Using SevenNet with SevenNet-l3i5+D3(BJ), we calculate the Debye temperature of 12 crystals that contain magnesium, one at a time, looking for a value of 554.5 K within 20.0 K.

The mean atomic mass needs no calculation, as it is known for all candidates. It is shown in the table below.

```
candidate                  mean atomic mass (u)
MgZnSi2O6 (Pmc2_1)                        24.18
Mg2TiGeO6 (Cc)                            26.51
MgTiO3 (cubic perovskite)                 24.03
MgSc2PbO6 (Imm2)                          41.74
MgCd2HgSe4 (Cm)                           95.70
Mg4CdO5 (Immm)                            28.96
Mg2Zn6TeSeS6 (Cm)                         52.49
Mg2TiGeO6 (R3)                            26.51
Mg4Al6SO12 (I-43m)                        21.01
Sr3MgO4 (Pm-3m)                           43.90
Mg2SiCO6 (R32)                            18.47
Mg3Cd3Se2S4 (Cm)                          58.03
```

Among crystals that contain magnesium, a higher mean atomic mass has mostly gone with a lower Debye temperature in earlier results. This helps us decide which candidate to try.

The search begins with Mg3Cd3Se2S4, for which the result is 329.0 K. This is too low, so the next candidate should have a lower mean atomic mass: Mg2TiGeO6 (Cc), with 26.51 u. It gives 494.8 K. Since the value is too low, we try Mg4Al6SO12, whose mean atomic mass is lower at 21.01 u. The result is 552.2 K. As this falls within the tolerance, the search ends with this crystal, after three runs in total.